For LiSb3O8 (P2_1/c), the pressure is varied until the volume per atom equals 11.537 Å³ within 0.030 Å³. Each run is a PET-OMat-S calculation in UPET. The set of permitted settings is 0, 3, 6 and 9 GPa. Runs outside this set are not possible.

At 9 GPa, the first result is 11.108 Å³.

Pressure lowers the volume per atom. With the value too low, this points to 6 GPa as the next setting. Result: 11.314 Å³.

By a linear estimate, the target lies at about 2.8 GPa. Running at the nearest available setting, 3 GPa, gives 11.542 Å³.

This satisfies the tolerance, so no further runs are needed. Total: three runs.